At which strain along [0001] under uniaxial stress does the band gap of SrIn2P2 (P6_3/mmc) come to 0.30 eV, to within 0.02 eV? Calculations with PBE in SIESTA 5.4.2 are used to answer this. Relaxation of the crystal structures had been carried out beforehand with PBEsol. Calculations are available only at the following settings: -3, -1.5, 0, +1.5 and +3 %.

The search begins at 0 %, where the result is 0.41 eV. The result lies above the target. To establish the direction of the trend, a second run is performed at +1.5 %, with the result 0.49 eV.

The straight line defined by the last two runs meets the target at approximately -2.1 %. The next run is therefore made at -1.5 %, the nearest available setting, giving 0.30 eV. The deviation from the target is within the tolerance, and the search stops here.